We want the thickness of a film with (110) faces that brings the electron affinity of CdTe (zinc blende) to 3.83 eV, with a tolerance of 0.01 eV. To find it, we run calculations with PBEsol in GPAW 26.7.0 at several settings. Keep in mind that results can be obtained for 7, 9.3, 11.6 and 13.9 Å only, so those are the settings we can check.

We start at 7 Å. The result is 3.73 eV. We began at one end of the range and got a value below the target. The search can only continue in one direction now. Trying 9.3 Å gives 3.83 eV. The result falls within the tolerance, so the search is finished after two runs.